Among 16 crystals of two elements, we search for one whose mean nearest-neighbour distance equals 2.076 Å to within 0.040 Å. Each candidate is calculated in turn with MACE-MPA-0 in MACE. The following table gives the mean atomic mass, already available for all candidates.

```
candidate         mean atomic mass (u)
FeTe (NiAs type)                 91.72
TiB (Pnma)                       29.34
VS2 (Pbcn)                       38.35
Mo3Si (Pm-3n)                    78.98
Nb4C3 (R3m)                      58.24
Nb2O5 (Pmm2)                     37.97
RhSi (P2_13)                     65.50
RuGe2 (fluorite)                 82.11
ZnNi (CsCl type)                 62.04
Pt7Rh (P4/mmm)                  183.56
Y3Ag2 (P4/mbm)                   96.49
In3O4 (Fd-3m)                    58.35
GdCd (CsCl type)                134.83
SbTe4 (P4/mcc)                  126.43
WMo2 (P-3m1)                    125.25
V2Si (P6_3/mmc)                  43.32
```

Among crystals of two elements, a higher mean atomic mass has mostly gone together with a larger mean nearest-neighbour distance in earlier results, and the search makes use of this.

1. Starting with RuGe2, we obtain a mean nearest-neighbour distance of 2.554 Å.
2. As the value is too high, the next candidate should have a lower mean atomic mass. For TiB, with 29.34 u, the calculation gives 2.077 Å.

Since this result falls within the tolerance, this is the crystal that was sought, found after two runs.